Tuning the band gap of SrTiO3 (cubic perovskite) through the strain along [001] under uniaxial stress

For SrTiO3 (cubic perovskite), we look for the strain along [001] under uniaxial stress that brings the band gap to 1.741 eV, allowing a tolerance of 0.005 eV. Each run is a PBE calculation in CP2K 2026.2. The settings open to us are limited to 0, +1, +2 and +3 %, so only these can be considered.

Our starting point is 0 %. There the result is 1.808 eV. Too high at the first, end-of-range setting. That leaves settings on one side only. The next, +1 %, gives 1.775 eV. If we draw a straight line through the last two results, it meets the target near +2.0 %. We therefore run at +2 %, the closest available setting, and obtain 1.743 eV. This value is close enough to the target, so the search is finished.